How to tune the mean nearest-neighbour distance of Ga2AsP (Pmn2_1) through the biaxial strain in the (001) plane

Here we search for the biaxial strain in the (001) plane that gives Ga2AsP (Pmn2_1) a mean nearest-neighbour distance of 2.4230 Å, to within 0.0010 Å. The calculations are done with MACE-MPA-0, using MACE 0.3.16. To answer this, we work with a short list of settings: -1, 0, +1 and +2 %. No other settings can be used for the runs.

The first run, at 0 %, gives 2.4070 Å. At this point the result is too low. Here a basic fact helps us: stretching a crystal usually moves its atoms apart. Following it, we choose +2 % for the next run and obtain 2.4223 Å. This is within the tolerance, so we stop. In total the search needed two runs.